The aim is to find, among 13 crystals of space group R-3m that contain phosphorus, one whose maximum zone-centre phonon frequency without LO shift comes to 632 cm⁻¹, within 20 cm⁻¹. I ran PBEsol in the unnamed plane-wave code for one candidate at a time.

The table below lists the volume per atom of each candidate, taken from earlier calculations.

| candidate | volume per atom (Å³) |
|---|---|
| NaCd4P3 | 22.10 |
| Na4HgP2 | 25.89 |
| MgSn2P2 | 21.83 |
| Al2AsP | 16.97 |
| Al2SbP | 19.27 |
| K4CdP2 | 35.06 |
| Ba3P2O8 | 14.40 |
| CsCd4P3 | 25.28 |
| RbCd4P3 | 24.48 |
| K4PCl | 37.29 |
| Pb6As3P | 32.19 |
| Ga2SbP | 19.68 |
| K4PbP2 | 37.00 |

In my earlier results for crystals of space group R-3m that contain phosphorus, those with a larger volume per atom mostly have a lower maximum zone-centre phonon frequency without LO shift. I used this to guide the choice, but only within crystals of space group R-3m that contain phosphorus.

1. The search began with Al2SbP, which gave a maximum zone-centre phonon frequency without LO shift of 311 cm⁻¹.
2. The result was below the target, so the next run was Ba3P2O8, with its smaller volume per atom of 14.40 Å³. It gave 1021 cm⁻¹.
3. The last two results place the target at a volume per atom of about 17.07 Å³ on a straight line. Nearest among the remaining crystals is Al2AsP (16.97 Å³), which gave 325 cm⁻¹.

After three runs, I stopped the search without a match. Judging from the results so far and the rule that guided the search, the wanted crystal should have a volume per atom between 14.40 Å³ and 16.97 Å³, but none of the untried candidates lies in that range. The closest result was that of Al2AsP, at 325 cm⁻¹.